**Tuning the band gap of Cu2WS4 (single layer) through the biaxial strain in its plane**

Using Quantum ESPRESSO 7.5 and WC, we look for the biaxial strain in its plane at which the calculated band gap of Cu2WS4 (single layer) equals 1.60 eV, allowing a deviation of 0.01 eV. Before these calculations, all structures were relaxed with a different method, r2SCAN. The calculations in this exercise can only be run at the following settings: 0, +1, +2 and +4 %.

As a starting point we take +2 %, and the result is 1.54 eV. Because the result is too low and a single run says nothing about the direction, we add a run at +4 %. The result is 1.47 eV. If we draw a straight line through the two most recent results, it meets the target near +0.3 %. We therefore run at 0 %, the closest setting we can use, and get 1.60 eV. This meets the target of 1.60 eV within the tolerance, and the search is complete.